**AlInAs2 (R3m): strain along [0001] under uniaxial stress required for a target band gap**

The strain along [0001] under uniaxial stress is sought at which AlInAs2 (R3m) has a band gap of 1.27 eV, within 0.01 eV, using calculations with r2SCAN in GPAW 26.7.0. Runs could be performed at -3, -2, -1 and 0 % and at no other settings.

The first run, at -2 %, gives 1.21 eV. The value falls short of the target, and the way to go is not yet known. A run at -1 % gives 1.15 eV. Drawn through the last two runs, a straight line meets the target at about -3.0 %. The next run is at -3 %, the nearest setting, and gives 1.26 eV. This lies within the tolerance, and the search ends after three runs.